# Controlling the electron affinity of Al2O3 (R-3c) through the thickness of a film with (0001) faces

Calculations with r2SCAN in VASP were used to establish the thickness of a film with (0001) faces at which Al2O3 (R-3c) attained an electron affinity of 1.309 eV, with a tolerance of 0.010 eV. Before the properties were calculated, each structure had been relaxed at the PBEsol level. The grid of settings comprised 6.5, 8.7, 10.9 and 13 Å only.

The initial setting was 6.5 Å, giving 1.451 eV. A value that was too high came from the first run, which used an extreme setting. The remaining settings all lay on one side, so 10.9 Å was taken next, with a result of 1.256 eV. The runs at 6.5 Å and 10.9 Å lay on either side of the target. The next calculation, at 8.7 Å, gave 1.308 eV. This agreed with the target of 1.309 eV within the tolerance, and no more runs were needed after three runs.